At what pressure does the lattice parameter a of SnC (P6_3mc) reach 3.558 Å within 0.006 Å? Runs with PBEsol in the unnamed code settle this. Calculations are available only at 0, 4, 8, 12 and 16 GPa, so the answer must be chosen from these settings.

In the first run, at 12 GPa, the value obtained is 3.469 Å. Because pressure usually shortens the lattice parameters, a value that is too low calls for a move to 8 GPa. That setting gives 3.495 Å. A linear estimate places the target at about -1.7 GPa. At 0 GPa, the nearest available setting, the result is 3.556 Å. This meets the target of 3.558 Å within the tolerance, and no further runs are needed.